This page records a search for the biaxial strain in the (001) plane that gives Hf2Cu (I4/mmm) a strain normal to the plane of 1.8 %, within 0.2 %. All runs were made with r2SCAN in the unnamed plane-wave code. The runs are restricted to -1.6, -0.8, +0.8 and +1.6 %.

A first run at +1.6 % gives -1.7 %. Because a crystal that is stretched in a plane usually gets thinner across it, a value that is too low indicates on which side the next setting should lie. The setting -0.8 % was taken and yielded 0.9 %.

Linear estimation from the last two runs points to about -1.63 %, so -1.6 % is used as the nearest setting. This yields 1.8 %. The target of 1.8 % is met at -1.6 %, with 1.8 %. Three runs were needed.